The target was a minimum direct gap of 1.794 eV, within 0.050 eV, and the candidates were 12 single layers. I calculated them one at a time with revPBE in SIESTA.

The mean nearest-neighbour distance of each candidate was already known from earlier calculations:

```
candidate,mean nearest-neighbour distance (Å)
ZrBrN,2.423
ZrSnS4,2.595
MoTe2,2.774
PtO2,2.063
MoSe2,2.581
V2Sn3O8,1.846
ZrIN,2.475
MoO2,2.051
V2O5,1.709
SbBrO,2.532
ZrNCl,2.366
WO2,2.063
```

For single layers, a larger mean nearest-neighbour distance had mostly gone with a smaller minimum direct gap in earlier results. I chose candidates with that in mind.

First I calculated ZrBrN. Its minimum direct gap was 1.988 eV. The result was above the target, so the next candidate needed a larger mean nearest-neighbour distance. I chose MoSe2 (2.581 Å), which gave 1.362 eV. From a linear estimate based on the last two results, the target corresponded to a mean nearest-neighbour distance of roughly 2.472 Å. The closest remaining candidate was ZrIN, at 2.475 Å, which gave 1.806 eV. The result was within the tolerance, so the search among the crystals ended here after three runs.